Locating a wanted Young's modulus among crystals of space group C222

The task in this entry is to find, among 11 crystals of space group C222, one whose Young's modulus is 101 GPa within 2 GPa. Each candidate is calculated separately with MACE-MPA-0+D3(BJ) in MACE.

From earlier calculations, the candidates have the formation energies shown here.

| candidate | formation energy (eV/atom) |
|---|---|
| Zr2HfSiO8 | -3.325 |
| Zr2HfTiO8 | -3.486 |
| Zr3GeO8 | -3.054 |
| Al6Sb4AsP | -0.184 |
| AlGaInP3 | -0.373 |
| Al2InAs3 | -0.330 |
| Zn3SeS2 | -0.635 |
| W2MoSi6 | -0.494 |
| Zr2HfSnO8 | -3.137 |
| AlGa5Sb6 | -0.109 |
| AlGa5As6 | -0.338 |

For crystals of space group C222, earlier results show that a lower Young's modulus mostly comes with a higher formation energy. This guides my choice among the candidates.

Beginning with AlGa5As6, I get 94 GPa.

The result stays under the target, so the next candidate should have a lower formation energy. For W2MoSi6, with -0.494 eV/atom, I get 501 GPa.

Since the result lies above the target, I choose a candidate with a higher formation energy. It is AlGaInP3 (-0.373 eV/atom), and the result is 102 GPa.

This is the crystal I was looking for.